We look for a crystal with a band gap of 3.0 eV, within 0.1 eV, among 9 crystals that contain strontium. Candidates are calculated one at a time with PBE+D3(BJ), using GPAW. The calculations were performed on crystal structures previously relaxed with PBE. The following table gives the mean atomic mass of every candidate. These values are known beforehand.

```
candidate	structure	mean atomic mass (u)
SrSn2PbO6	I-42m	62.8
Sr3SbN	Pm-3m	79.7
SrAl2S4	Cccm	38.5
Cs2SrZnBr6	I4/m	89.8
SrAlCdSi2	P3m1	56.6
Sr2Al3InS8	Pm	44.8
Sr2AgAuBi2	P-6m2	149.7
Sr6BiSbN2	Fm-3m	88.4
SrAlInS4	Ama2	51.1
```

Earlier results for crystals that contain strontium show that those with a higher mean atomic mass mostly have a smaller band gap. This guides the choice of candidates.

1. Starting with Sr3SbN, the calculated band gap is 0.3 eV.
2. That is too low. A candidate with a lower mean atomic mass is needed, so SrAl2S4 (38.5 u) comes next and gives 3.9 eV.
3. A linear estimate puts the target at a mean atomic mass of about 48.8 u. Of the remaining crystals, SrAlInS4 comes closest with 51.1 u, and its calculation gives 2.7 eV.
4. From the last two results, a straight line reaches the target at a mean atomic mass of roughly 48.0 u. The remaining candidate closest to this is Sr2Al3InS8, at 44.8 u, and it gives 3.0 eV.

With this result, the search for a crystal near 3.0 eV is complete.